At which share of Se replaced by S does the electron affinity of ZrSe2 (single layer) reach 5.26 eV, within 0.01 eV? We answer this with PBEsol calculations in GPAW. The accessible settings are restricted to 0, 33.3, 66.7, 83.3 and 100 %.

The search begins at 0 %, with a result of 5.21 eV.

The first run used a setting at one end of the available range and gave a value below the target, so only settings on one side remain. The next run, at 66.7 %, gives 5.30 eV.

From a straight line through the last two runs, the target lies near 37 %. Running at the nearest setting, 33.3 %, yields 5.26 eV.

This value falls inside the tolerance, which concludes the search.